Searching crystals of the CsCl type for a given lattice parameter a

The aim is to find, among 14 crystals of the CsCl type, a crystal whose lattice parameter a is 2.925 Å, to within 0.020 Å. Candidates are calculated one after the other using LDA in GPAW 26.7.0.

Below is the mean atomic mass of each candidate, known beforehand.

```
candidate  mean atomic mass (u)
NbRu                      96.99
RuGe                      86.85
LiPb                     107.07
PtSn                     156.90
LiHg                     103.77
MnPt                     125.01
TiFe                      51.86
VMn                       52.94
TiCo                      53.40
NiSi                      43.39
MnCo                      56.94
CuPd                      84.98
ZnAg                      86.62
WSi                      105.96
```

The choice here is guided by earlier results for crystals of the CsCl type, where a higher mean atomic mass has mostly come with a larger lattice parameter a.

1. First up is NbRu, with a result of 3.116 Å.
2. Too high. Moving to a lower mean atomic mass, the next choice is MnCo (56.94 u), which yields 2.778 Å.
3. A linear estimate based on the last two results gives a mean atomic mass of about 74.36 u. Since CuPd is nearest among those left, at 84.98 u, it is calculated next and gives 2.934 Å.

This is the crystal that was being looked for, so the search ends here.